At which strain along [100] under uniaxial stress does the density of CrFeB8 (P2/m) come to 4.463 g/cm³, to within 0.008 g/cm³? Calculations with MACE-MPA-0 in MACE are used to find out. Settings other than -3, -1.5, 0, +1.5 and +3 % cannot be run.

Run 1 at 0 % gives 4.424 g/cm³. The last value is too low. Because stretching a crystal usually lowers its density, the search moves to −1.5 %. The result there is 4.465 g/cm³. This meets the target of 4.463 g/cm³ within the tolerance, and the search stops here. Interpolated between the calculated settings, the point at which the value equals 4.463 g/cm³ lies at about −1.43 %.